Among 9 crystals of space group P6_3/mmc, one with a shear modulus of 21.8 GPa, within 1.0 GPa, was sought. Each candidate was calculated in turn with rev-vdW-DF2 in VASP. Each candidate's mean nearest-neighbour distance, known from previous calculations, is shown in the table below.

```
candidate  mean nearest-neighbour distance (Å)
RuSe2                                     2.50
WS2                                       2.42
MoTe2                                     2.73
HfTe2                                     2.90
MoSe2                                     2.54
BP                                        1.85
WTe2                                      2.74
TiTe2                                     2.79
TiS2                                      2.44
```

Previous results for crystals of space group P6_3/mmc indicated that the shear modulus mostly fell as the mean nearest-neighbour distance rose, those with a larger mean nearest-neighbour distance having a lower shear modulus. The search followed this. The first candidate was RuSe2, with a shear modulus of 17.5 GPa. Being too low, the result pointed to a smaller mean nearest-neighbour distance. WS2 (2.42 Å) was calculated next and gave 43.6 GPa. Too high, so the search moved to a larger mean nearest-neighbour distance, choosing TiS2 at 2.44 Å. It gave 18.9 GPa. Search stopped after three runs. The results and the guiding rule placed the mean nearest-neighbour distance of the wanted crystal between 2.42 Å and 2.44 Å. No candidate left untried had a mean nearest-neighbour distance in that interval. Closest result: TiS2, with 18.9 GPa.